### Searching among crystals that contain selenium for a crystal with a given formation energy

I search 11 crystals that contain selenium for a formation energy of -1.012 eV/atom, allowing 0.030 eV/atom. One candidate at a time, I compute the formation energy with r2SCAN+D3(BJ) in VASP. The table below shows the volume per atom for every candidate, taken from earlier calculations.

| candidate | structure | volume per atom (Å³) |
|---|---|---|
| Sb4Te3Se3 | C2/m | 29.919 |
| Pt4Te3Se3S2 | P3m1 | 21.706 |
| TiWSe2S2 | P-6m2 | 19.763 |
| Bi8TeSe3 | P3m1 | 31.786 |
| HfSnSe3S | Pm | 25.269 |
| Al2GaTl3TeSe5 | Cm | 28.678 |
| NbWSe4 | Cm | 21.090 |
| TaWSe4 | P-3m1 | 21.353 |
| BiAsTe2Se | R3m | 29.455 |
| Bi6Te7Se2 | C2/m | 33.799 |
| In2TeSe | P-6m2 | 32.813 |

Among crystals that contain selenium, a larger volume per atom has mostly gone with a higher formation energy in earlier results, and this guides my choice.

For In2TeSe, my first candidate, I obtain -0.537 eV/atom. Too high. I move to a smaller volume per atom and choose HfSnSe3S (25.269 Å³), which gives -1.013 eV/atom. This is the crystal I was looking for, found after two runs.